We want the pressure at which Pd2Si (P-62m) has a lattice parameter c of 3.4403 Å, give or take 0.0040 Å, and find it with PBE in Quantum ESPRESSO. We can run calculations at 0, 2.5, 5 and 7.5 GPa and at no other settings.

We start at 0 GPa, which gives 3.5038 Å.

The current value is too high. It is known that pressure usually shortens the lattice parameters, so 5 GPa is the sensible next step. The run at 5 GPa gives 3.4535 Å.

Right direction, not far enough: the next run goes on to 7.5 GPa and gives 3.4312 Å.

None of the available settings is within the tolerance. The target, 3.4403 Å, falls between the results for 5 GPa and 7.5 GPa, and these two are neighbours. Of the two, 7.5 GPa is closer, with 3.4312 Å. Drawing a straight line between the two results gives about 6.5 GPa for the target.